Finding the biaxial strain in the (010) plane that gives ScNbO4 (Cmmm) the wanted strain normal to the plane

This search concerns ScNbO4 (Cmmm). We want the biaxial strain in the (010) plane at which its strain normal to the plane is 1.13 %, within 0.10 %. All runs use MACE-MPA-0 in MACE 0.3.16. Only the settings -2.4, -1.2, +1.2 and +2.4 % can be used for the runs.

At +2.4 %, the first run gives -1.06 %. So far the result is too low. We use a known fact here: a crystal that is stretched in a plane usually gets thinner across it. This points to +1.2 %, which gives -0.53 %.

A linear estimate from the last two runs gives about -2.6 %. The nearest setting available is -2.4 %. There we get 1.10 %. This lies within the tolerance. The search took three runs.

For reference, the table below lists the runs in the order in which they were carried out.

```json
[
  {"strain (%)": 2.4, "normal strain (%)": -1.06},
  {"strain (%)": 1.2, "normal strain (%)": -0.53},
  {"strain (%)": -2.4, "normal strain (%)": 1.10}
]
```